Which of 9 crystals of four elements has a band gap of 1.0 eV, within 0.1 eV? Candidates are calculated one at a time with WC in GPAW. Previous calculations give the volume per atom of all candidates. They are shown in the following table.

```
candidate,structure,volume per atom (Å³)
Na2TaNbO6,R3,11.92
Y2AlInN4,Pmm2,12.47
AlGa3Te2S4,Cm,25.28
Zn3Hg3Se2S4,P3m1,23.40
LaYAl2O6,P4/mmm,10.40
Cd2Ge2AsP3,C2,22.84
MgAlGaO4,Imma,10.11
NaZn2TlF6,Pmm2,13.34
Be3CdSe3S,R3m,18.80
```

We rely on a trend found in earlier results for crystals of four elements. A larger volume per atom there mostly comes with a smaller band gap. This trend informs which candidate to try.

The search starts with Zn3Hg3Se2S4, which gives 0.2 eV.

Too low a result calls for a smaller volume per atom. The candidate Be3CdSe3S, at 18.80 Å³, gives 2.5 eV.

From a straight line through the last two results, the target lies at a volume per atom of about 21.80 Å³. The next candidate is Cd2Ge2AsP3, with 22.84 Å³. Its result is 0.5 eV.

The search ended without a match after three runs. Based on the results so far and the search rule, the sought crystal should have a volume per atom between 18.80 Å³ and 22.84 Å³. None of the untried candidates falls in this range. The closest result was that of Cd2Ge2AsP3, with 0.5 eV.